The question is which of 8 crystals with the fluorite structure that contain sulfur has a lattice parameter a within 0.030 Å of 5.668 Å. PBE calculations in VASP are done for one candidate at a time.

Known values of mean atomic mass for each candidate are given in the table.

\begin{tabular}{lr}
\hline
candidate & mean atomic mass (u) \\
\hline
PtS2 & 86.40 \\
BeS2 & 24.38 \\
WS2 & 82.65 \\
MoS2 & 53.36 \\
PbS2 & 90.44 \\
PdS2 & 56.85 \\
TeS2 & 63.91 \\
SnS2 & 60.94 \\
\hline
\end{tabular}

The choice was guided by earlier results for crystals with the fluorite structure that contain sulfur, in which a higher mean atomic mass mostly comes with a larger lattice parameter a.

Starting with TeS2, the calculated lattice parameter a is 6.549 Å. Because the result is too high, BeS2 is calculated next, as its mean atomic mass of 24.38 u is lower. It gives 5.684 Å. This crystal is therefore the one that was looked for.